We have 13 films with (110) faces and want one whose ionisation energy is 5.012 eV, give or take 0.070 eV. The ionisation energy is calculated with SIESTA at the WC level, one crystal at a time. A separate method, PBEsol, was used to relax the crystal structures before these calculations were run.

Here is the band gap of each candidate, as found in earlier calculations.

```
candidate      crystal structure                    film  band gap (eV)
TiRhAs(110)                    –  8 Å, As at the surface            0.2
Sc3In2N5(110)               C2/m                   9.1 Å            0.7
GaCuTe2(110)               I-42d                   8.5 Å            0.9
ZrPtGe(110)         half-Heusler                  10.8 Å            0.2
SiGe(110)            zinc blende         3.9 Å, H-capped            2.2
Mg3Zn2O5(110)             I4/mmm                   6.4 Å            2.0
AlAs(110)            zinc blende                  14.1 Å            0.8
Sc2Si2O7(110)               C2/m                   5.1 Å            3.7
ScPdSb(110)         half-Heusler                   8.9 Å            0.1
In2SbAs(110)                   –  9 Å, Sb at the surface            0.7
HgS(110)             zinc blende                  12.5 Å            0.6
LaTaN2O(110)                Fmmm                   5.6 Å            2.0
SnC(110)             zinc blende        10.7 Å, H-capped            1.8
```

For films with (110) faces, earlier results suggest that the ionisation energy is mostly higher where the band gap is larger. This is our guide in choosing the next candidate.

1. The search starts with TiRhAs(110), for which we obtain 3.991 eV.
2. The result is below the target, so the next candidate should have a larger band gap. We choose SnC(110), with 1.8 eV, and get 4.414 eV.
3. Too low. Following the rule of thumb, we move to a larger band gap and try Mg3Zn2O5(110) (2.0 eV), which gives 4.602 eV.
4. That falls short of the target, so we choose a candidate with a larger band gap, namely SiGe(110) at 2.2 eV. The calculation gives 4.969 eV.

This is close enough, so this crystal is our answer after four runs.